Using LAMMPS with rigid-ion Morse, we search for the strain along [0001] under uniaxial stress at which the uniaxial stress of MgZnO2 (P3m1) equals 1.7 GPa to within 0.1 GPa. Calculations can be run only at the settings -2, -1, +1 and +2 %.

A first run at +1 % gives a value of 0.8 GPa. We know that more stretching needs more tensile stress. With the current value too low, this points to +2 % as the next setting, and the run there gives 1.7 GPa. The result is within the tolerance of the target value, so no further runs are needed. In total the search took two runs.